## Matching a target band gap among crystals that contain gallium

Among 8 crystals that contain gallium, which one reaches a band gap of 2.04 eV, within 0.05 eV? Calculations with rMGGAC in VASP 6.6.1 go through them one at a time. Structure relaxation was done separately, with r2SCAN, ahead of the calculations reported here. Each candidate's mean atomic mass is already available. Here they are.

| candidate | structure | mean atomic mass (u) |
|---|---|---|
| GaAlN2 | I-42d | 31.2 |
| GaAs | wurtzite | 72.3 |
| GaInP2 | P-4m2 | 61.6 |
| GaCuHg2S4 | I-4 | 82.8 |
| Ga4SbAsP2 | I-42m | 67.2 |
| GaP | zinc blende | 50.3 |
| GaAlP2 | I-42d | 39.7 |
| GaSb | wurtzite | 95.7 |

In earlier results for crystals that contain gallium, a smaller band gap mostly came with a higher mean atomic mass, so the mean atomic mass serves as a guide.

Candidate one is GaP, and it gives 2.18 eV. Above target. Next is GaInP2, chosen for its higher mean atomic mass (61.6 u), and it gives 2.08 eV. This crystal meets the target, so the search is done.